Finding the biaxial strain in the (0001) plane that gives ZrSe2 (R-3m) a chosen band gap

What biaxial strain in the (0001) plane gives ZrSe2 (R-3m) a band gap of 0.63 eV, within 0.02 eV? SCAN calculations in GPAW provide the answer. These calculations use structures previously relaxed with HSE06+D3. The choice is limited to -1.5, -0.75, 0, +0.75 and +1.5 %, since runs are possible only there.

The search starts at +0.75 %, which gives 0.71 eV.

Too high, but a single run gives no direction. A second run at +1.5 % gives 0.80 eV.

The last two runs, joined by a straight line, point to about +0.08 %. At 0 %, the nearest available setting, the value is 0.62 eV.

This meets the target of 0.63 eV within the tolerance after three runs.